The aim is to find the biaxial strain in the (0001) plane at which the minimum direct gap of GaInS2 (P6_3mc) reaches 0.402 eV, within 0.040 eV. This is determined with PBE+D3(BJ) calculations in VASP. Runs are available at -1.5, 0, +1.5 and +3 % and at no intermediate or further settings.

The first calculation is done at 0 % and gives 0.999 eV.

The value is above the target, and the direction of change is not yet known, so a second run is done at +3 %, giving 0.426 eV. This is within the tolerance, so the search ends after two runs.